Target: a surface energy of 0.503 J/m² within 0.080 J/m², among 9 films with (11-20) faces. Each candidate is calculated in turn with MACE-MPA-0 in MACE 0.3.16.

Earlier calculations give the mean nearest-neighbour distance of each candidate:

| candidate | crystal structure | film | mean nearest-neighbour distance (Å) |
|---|---|---|---|
| Ga2BiP(11-20) | R3m | 8.4 Å | 2.47 |
| Ga4InAs2P3(11-20) | R3m | 7.9 Å | 2.39 |
| TeO3(11-20) | R-3c | 12.6 Å | 1.92 |
| NbMoN2(11-20) | P6_3/mmc | 7.2 Å | 2.10 |
| LiTaO3(11-20) | R3c | 5.1 Å | 1.88 |
| GaIn2As2P(11-20) | P3m1 | 6.2 Å | 2.51 |
| NbN(11-20) | WC type | 4.4 Å | 2.11 |
| NaSbTeSe(11-20) | R3m | 4.2 Å | 2.71 |
| WMoN2(11-20) | P3m1 | 5.8 Å | 1.99 |

Previous results for films with (11-20) faces mostly pair a larger mean nearest-neighbour distance with a lower surface energy, and candidates are chosen accordingly.

The first candidate, TeO3(11-20), gives 0.866 J/m². Above the target, so a larger mean nearest-neighbour distance is tried next. NbMoN2(11-20), at 2.10 Å, gives 2.245 J/m². The result for NbMoN2(11-20) runs against the rule of thumb, showing that more than mean nearest-neighbour distance matters. The search continues. To lower the result, we selected a crystal with a larger mean nearest-neighbour distance: NaSbTeSe(11-20), at 2.71 Å. Its calculation yields 0.169 J/m². Since the target is undershot, the next candidate is GaIn2As2P(11-20), whose mean nearest-neighbour distance is smaller at 2.51 Å, and it returns 0.515 J/m². This crystal is the one looked for, and the search ends here.